Goal for KI (rock salt): find the share of I replaced by F that gives a volume per atom of 34.017 Å³, to within 1.000 Å³. Runs are done in Quantum ESPRESSO at the PBEsol level. The available settings are 0, 25, 50, 75 and 100 %, and no others can be run.

First run at 75 %: 27.839 Å³. Since the value is too low and the trend is unknown, a test run follows at 50 %: 34.168 Å³. Close enough to 34.017 Å³. Stopped after two runs. Interpolation between the runs puts exactly 34.017 Å³ at about 50.6 %.